**Search among crystals of space group R3m that contain selenium for a set Young's modulus**

Which of 13 crystals of space group R3m that contain selenium has a Young's modulus of 45.1 GPa, within 1.0 GPa? We calculate the Young's modulus one candidate at a time with PET-MAD-S 1.6 in UPET 0.3.1. The table lists the formation energy for each candidate, taken from earlier calculations.

| candidate | formation energy (eV/atom) |
|---|---|
| Sn4Se7S | −0.43 |
| GaIn6Te6Se | −0.39 |
| MgPbTeSe | −0.87 |
| MgPbSeS | −1.09 |
| Cd6Hg2Te6SeS | −0.51 |
| Zn5Cd2Se7 | −0.82 |
| Al4Cd2Se7S | −0.95 |
| Mg4CdSe2S3 | −1.42 |
| MgZn3HgSe5 | −0.84 |
| GaInSe2 | −0.45 |
| CdPbTeSe | −0.56 |
| TlBiTeSe | −0.45 |
| Be2Cd2Te3Se | −0.54 |

For crystals of space group R3m that contain selenium, earlier results link a higher formation energy to a lower Young's modulus in most cases. Candidates are picked with this in mind.

1. We begin with Al4Cd2Se7S, which gives 76.4 GPa.
2. To bring the value down, the next candidate has a higher formation energy. This is GaIn6Te6Se at −0.39 eV/atom, giving 44.6 GPa.

That meets the target of 45.1 GPa within the tolerance. The search ends here, after two runs.